Calculations with rev-vdW-DF2 in VASP 6.6.1 are used, one candidate at a time, to find which of 12 sheets that contain nickel reaches an ionisation energy of 7.5 eV, allowing 0.1 eV. Earlier calculations give the mean nearest-neighbour distance of each candidate, as listed in the table below.

<table>
<tr><th>candidate</th><th>form</th><th>mean nearest-neighbour distance (Å)</th></tr>
<tr><td>NiCl2</td><td>3 layers</td><td>2.38</td></tr>
<tr><td>NiPO3</td><td>single layer</td><td>1.68</td></tr>
<tr><td>MnNiP2S6</td><td>single layer</td><td>2.14</td></tr>
<tr><td>MnNi2Cl6</td><td>2 layers</td><td>2.40</td></tr>
<tr><td>NiPbI4</td><td>2 layers</td><td>2.86</td></tr>
<tr><td>NiSnBr6</td><td>single layer</td><td>2.55</td></tr>
<tr><td>TiNiCl6</td><td>2 layers</td><td>2.35</td></tr>
<tr><td>NiCl2O8</td><td>2 layers</td><td>1.51</td></tr>
<tr><td>NiO2</td><td>2 layers</td><td>1.88</td></tr>
<tr><td>Ni2BrCl3</td><td>single layer</td><td>2.41</td></tr>
<tr><td>NiPtO4</td><td>single layer</td><td>1.92</td></tr>
<tr><td>NiI2</td><td>2 layers</td><td>2.72</td></tr>
</table>

Earlier results for sheets that contain nickel point to a tendency for the ionisation energy to be lower when the mean nearest-neighbour distance is larger, and the search makes use of this.

1. Starting with NiCl2, the calculation gives 6.6 eV.
2. As the result is too low, the search moves to a smaller mean nearest-neighbour distance and takes NiPtO4 (1.92 Å), which comes out at 7.6 eV.

The result lies within the allowed deviation from the target, and this crystal ends the search.